## Density of BaTiO3 (R3m) as a function of share of Ba replaced by Sr

The question is which share of Ba replaced by Sr brings the density of BaTiO3 (R3m) to 5.732 g/cm³, with a tolerance of 0.050 g/cm³. It is answered with PBEsol calculations in CP2K 2026.2. Only the following settings can be computed: 0, 33.3, 66.7 and 100 %.

At 66.7 %, the first calculation gives 5.443 g/cm³. The result lies below the target. With only one run the trend is unknown, so 100 % is tried next and gives 5.118 g/cm³. The linear estimate from the last two runs is about 37 %. The closest setting that can be run is 33.3 %, and it gives 5.745 g/cm³. This run is within the tolerance. No further settings are tried.